Selection of a crystal by transverse speed of sound from crystals of space group C222

Among 12 crystals of space group C222, the search looks for a transverse speed of sound of 3.96 km/s, allowing 0.10 km/s. Each candidate is calculated separately with PBEsol in the unnamed code. The mean atomic mass of every candidate is already known and is listed below.

```
candidate	mean atomic mass (u)
Al5InP6	36
Zn3CdAs8	76
Ti2VGe6	65
Al2Ga4P3N3	39
Ti2TaGe6	79
NbV2Si6	40
Hf2TiO6	56
Zr3HfO8	48
Sn9Pb3O16	69
Ti2NbGe6	69
V2Zn5Pt	78
TiNb2Si6	45
```

Among crystals of space group C222, a higher mean atomic mass has mostly gone with a lower transverse speed of sound in earlier results. The search uses this as a guide.

For Ti2VGe6, the first candidate, the transverse speed of sound is 3.85 km/s. This is too low, so the next candidate has a lower mean atomic mass: Hf2TiO6, with 56 u. It gives 1.48 km/s. With Hf2TiO6, the value moved away from the target instead of toward it. The mean atomic mass is only a rough guide. The search proceeds. Since the value is below the target, the search moves to a lower mean atomic mass. Al5InP6, at 36 u, yields 3.89 km/s. The crystal meets the criterion, so no further candidate is needed. Total: three runs.